### Finding the right strain along [11-20] under uniaxial stress for the mean nearest-neighbour distance of LiMg2 (P-3m1)

To find the strain along [11-20] under uniaxial stress at which LiMg2 (P-3m1) has a mean nearest-neighbour distance of 3.069 Å (within 0.001 Å), I did a series of PBEsol runs with VASP 6.6.1. The set-up only allows runs at 0, +0.75, +1.5 and +2.25 %, so I can't check any intermediate values.

At 0 %, the starting point, the result was 3.080 Å. The first run used a setting at one end of the range, and its result was too high. That leaves only the settings on one side, so I tried +0.75 % next, which gave 3.076 Å.

A linear estimate from the last two points puts the target at roughly +2.06 %, so the next run was at +2.25 %, the closest available setting, giving 3.061 Å. Going by a straight line through the two most recent runs, the target should lie near +1.45 %. I used the nearest available setting, +1.5 %, which gave 3.069 Å. That falls within the tolerance, so no further runs were needed.

The table below gathers all of those runs, in the order they were made.

```
strain (%),mean nearest-neighbour distance (Å)
0,3.080
0.75,3.076
2.25,3.061
1.5,3.069
```